## Searching crystals of the CsCl type for a target longitudinal speed of sound

Among 9 crystals of the CsCl type, we seek one whose longitudinal speed of sound equals 6.587 km/s within 0.100 km/s. The longitudinal speed of sound is computed with optB88-vdW in SIESTA, for a single candidate per run. The table below lists the mean nearest-neighbour distance of each candidate, known from earlier calculations.

| candidate | mean nearest-neighbour distance (Å) |
|---|---|
| NiSn | 2.769 |
| FeCo | 2.464 |
| LaMg | 3.416 |
| MgAg | 2.877 |
| LiMg | 2.971 |
| AlCo | 2.479 |
| LaCd | 3.378 |
| LaAg | 3.287 |
| AlNi | 2.515 |

Among crystals of the CsCl type, a larger mean nearest-neighbour distance mostly goes with a lower longitudinal speed of sound, as earlier results show. We use this to choose which candidate to calculate.

We start with LaCd and obtain a longitudinal speed of sound of 3.334 km/s.

That is too low, so a crystal with a smaller mean nearest-neighbour distance is next: AlNi, with a mean nearest-neighbour distance of 2.515 Å. It gives 6.569 km/s.

AlNi meets the target of 6.587 km/s with 6.569 km/s. The search took two runs.